**Biaxial strain in the (100) plane as a control parameter for the density of PbTiO3 (P4mm)**

This protocol describes a search for the biaxial strain in the (100) plane at which the density of PbTiO3 (P4mm) equals 7.968 g/cm³ within 0.020 g/cm³. All runs use PBEsol in GPAW. Keep in mind that calculations are possible at -1.5, -0.75, 0, +0.75 and +1.5 % and at no other settings.

We start at +1.5 % and obtain 7.814 g/cm³.

Known from physics: stretching a crystal usually lowers its density. With the current value too low, the search moves to 0 % and obtains 7.968 g/cm³. Since this value is within the tolerance, we stop here, after two runs.